### Screening crystals of three elements for a crystal with a given transverse speed of sound

To find a crystal among 14 crystals of three elements whose transverse speed of sound is 1.27 km/s, within 0.08 km/s, we run SevenNet-0 calculations in SevenNet 0.13.0 for one candidate at a time. The table below lists the mean nearest-neighbour distance of each candidate, taken from earlier calculations.

```json
[
  {"candidate": "Al5CuIr", "structure": "P-6m2", "mean nearest-neighbour distance (Å)": 2.644},
  {"candidate": "Co3Ni3Ir", "structure": "R3m", "mean nearest-neighbour distance (Å)": 2.487},
  {"candidate": "ScInN2", "structure": "Pmmn", "mean nearest-neighbour distance (Å)": 2.271},
  {"candidate": "Al2CuAg", "structure": "R3m", "mean nearest-neighbour distance (Å)": 2.622},
  {"candidate": "NaAgS", "structure": "Pnma", "mean nearest-neighbour distance (Å)": 2.598},
  {"candidate": "BaGa3Sn2", "structure": "P-3m1", "mean nearest-neighbour distance (Å)": 3.022},
  {"candidate": "TiNi2Sb", "structure": "P6_3/mmc", "mean nearest-neighbour distance (Å)": 2.515},
  {"candidate": "ZrHf3O8", "structure": "P1", "mean nearest-neighbour distance (Å)": 2.089},
  {"candidate": "Hg5Te3Se2", "structure": "Cm", "mean nearest-neighbour distance (Å)": 2.777},
  {"candidate": "Ni2IrSi6", "structure": "P-3m1", "mean nearest-neighbour distance (Å)": 2.348},
  {"candidate": "YTaO4", "structure": "P2_1", "mean nearest-neighbour distance (Å)": 2.050},
  {"candidate": "Cd2HgTe3", "structure": "Imm2", "mean nearest-neighbour distance (Å)": 2.872},
  {"candidate": "Sn3TeSe2", "structure": "P-3m1", "mean nearest-neighbour distance (Å)": 3.061},
  {"candidate": "Ca3PbF8", "structure": "Pm-3m", "mean nearest-neighbour distance (Å)": 2.420}
]
```

For crystals of three elements, a larger mean nearest-neighbour distance mostly goes with a lower transverse speed of sound, as earlier results show. We use this to choose among the candidates. For BaGa3Sn2, the first candidate, the result is 0.84 km/s. That falls short, so a crystal with a smaller mean nearest-neighbour distance is next. For Cd2HgTe3, with a mean nearest-neighbour distance of 2.872 Å, we find 1.28 km/s. This is the crystal we wanted, and the search ended after two runs.